Search among crystals that contain rubidium for a set volume per atom

Target: a volume per atom of 16.5 Å³, within 0.8 Å³, for one of 12 crystals that contain rubidium. Calculations are done one at a time with PBEsol in SIESTA 5.4.2.

For each candidate the table gives the mean atomic mass, which is known beforehand.

```
candidate	mean atomic mass (u)
Rb2PtSe2 (Immm)	104.8
RbAlO2 (Fd-3m)	36.1
RbMg2AsSe (I-4m2)	57.6
Rb2SnBr6 (Fm-3m)	85.5
CsRbNaYCl6 (F-43m)	54.3
RbAgF3 (I4/mcm)	50.1
RbKNb2O6 (I4mm)	40.6
RbKW2O6 (Fm-3m)	58.8
Rb2Sn2O3 (R-3m)	65.2
RbICl2 (R-3m)	70.8
RbAlF4 (P4/mbm)	31.4
RbLaO2 (R-3m)	64.1
```

Among crystals that contain rubidium, a higher mean atomic mass mostly goes with a larger volume per atom, according to earlier results. The choice follows this. For RbKNb2O6, taken first, the volume per atom is 13.1 Å³. To bring the value up, RbAgF3 is chosen (mean atomic mass 50.1 u, higher). Result: 16.5 Å³. It meets the target of 16.5 Å³. This is the crystal sought.